Adjusting the share of Cu replaced by Ag to set the lattice parameter c of CuGePS (R3m)

We determine, through calculations with PBEsol in the unnamed code, the share of Cu replaced by Ag at which the lattice parameter c of CuGePS (R3m) equals 19.9225 Å within 0.0800 Å. Runs were possible at 0, 25, 50, 75 and 100 % and at no other settings, which limits the question to these points.

A first calculation at 50 % gives 18.9134 Å. This is too low, and a single run does not show which way to go, so a second run is made at 25 %. It gives 18.5810 Å.

Since the last change took the result further from the target, we try 100 % on the other side and obtain 19.9323 Å. This meets the target of 19.9225 Å within the tolerance, and the search stops. Between the calculated points, a value of exactly 19.9225 Å would correspond to about 99.5 %.